The mean nearest-neighbour distance of Si3N4 (P6_3/m) as a function of strain along [1-100] under uniaxial stress

Calculations with r2SCAN in the unnamed code serve to find the strain along [1-100] under uniaxial stress that brings the mean nearest-neighbour distance of Si3N4 (P6_3/m) to 1.724 Å, to within 0.001 Å. Calculations are available only at -3, -2, -1 and 0 %, so the answer must be chosen from these settings.

At 0 %, the starting point, the result is 1.732 Å.
The value so far is too high. Since stretching a crystal usually moves its atoms apart, the next run uses -1 %, which gives 1.728 Å.
A linear estimate from the last two results puts the target at about -2.0 %, so the run is made at -2 %, the closest setting available, and gives 1.724 Å.
With this result inside the tolerance, the search stops.